Which of 13 crystals that contain molybdenum has a formation energy of −0.89 eV/atom, to within 0.10 eV/atom? The formation energy is obtained candidate by candidate from RPBE calculations in SIESTA. The table below lists the mean nearest-neighbour distance of each candidate, taken from earlier calculations.

```
candidate  structure  mean nearest-neighbour distance (Å)
WMo           P4/mmm                               2.7597
WMo        CsCl type                               2.7614
TaMo7           C2/m                               2.7544
HfMoO4F2        Pmmm                               1.9419
HfMoN2         P-3m1                               2.2440
ZrMoN2         P-3m1                               2.2397
WMo             R-3m                               2.7383
WMoN2           Pmm2                               2.1881
TiMoN2         P-3m1                               2.1589
ReW2Mo          Ama2                               2.5981
Co3Ni3WMo      P-6m2                               2.5432
Ni6WMo         P-6m2                               2.5521
CsScWMoO8       P3m1                               1.9617
```

In earlier work on crystals that contain molybdenum, crystals with a larger mean nearest-neighbour distance were mostly found to have a higher formation energy. The search uses this tendency to select candidates. The search begins with WMo (P4/mmm), whose formation energy comes out as 0.00 eV/atom. This is too high, so a crystal with a smaller mean nearest-neighbour distance is taken next: Co3Ni3WMo, whose mean nearest-neighbour distance is 2.5432 Å. It gives −0.03 eV/atom. As the result exceeds the target, the next candidate has a smaller mean nearest-neighbour distance. This is HfMoN2, at 2.2440 Å, which gives −0.87 eV/atom. This crystal thus meets the target of −0.89 eV/atom within the tolerance and ends the search after three runs.